## Log: volume per atom of ReMo3S8 (P-6m2) as a function of biaxial strain in the (0001) plane

I am searching for the biaxial strain in the (0001) plane that brings the volume per atom of ReMo3S8 (P-6m2) to 16.9 Å³, within 0.1 Å³. Each run is an r2SCAN+D3(BJ) calculation in VASP 6.6.1. The settings open to me are -3.6, -2.4, -1.2 and 0 %, and nothing else.

Starting at 0 %, I get 17.8 Å³.

Result is too high. From physics, stretching a crystal usually gives it more volume. Next I ran -2.4 %, and it gave 17.2 Å³.

The last two runs, joined by a straight line, point to about -3.6 %. The closest I can take is -3.6 %, which gives 16.9 Å³.

Good enough: the result is within tolerance, and I made three runs in total.